## Crystals of three elements screened for a target shear modulus

Which of 13 crystals of three elements has a shear modulus of 127.3 GPa, within 4.0 GPa? To answer this, the shear modulus is calculated with PET-OMat-S in UPET for one candidate after another.

The table below lists the volume per atom of every candidate, taken from earlier calculations.

```
candidate   structure  volume per atom (Å³)
MgTaPt2        P4/mmm                16.170
YIn3C3       P6_3/mmc                16.642
TiTaAg2        P4/mmm                17.395
MnPtO3            R3c                11.511
Ga3B2N5         I-4m2                 9.174
K4SeS            R-3m                36.769
GaBP2      I2_12_12_1                15.751
ZnRuB4           Pmm2                 9.237
ZrSi2C3         I-4m2                12.380
Zr5TiN6          Pmmm                11.760
ZrNiGe2        Pmn2_1                16.566
NbCrC2         P4/mmm                10.349
Cr3Fe3Sn2       P-6m2                14.038
```

For crystals of three elements, earlier results indicate that the shear modulus is mostly lower where the volume per atom is larger. The choice of candidates follows this trend. The first candidate is MgTaPt2, and its shear modulus comes out at 80.2 GPa. This is too low, so the next candidate has a smaller volume per atom: Ga3B2N5, whose volume per atom is 9.174 Å³. It gives 140.3 GPa. A linear estimate from the last two results places the target near a volume per atom of 10.687 Å³. The closest remaining candidate is NbCrC2 (10.349 Å³), which gives 129.1 GPa. This is the crystal the search was looking for.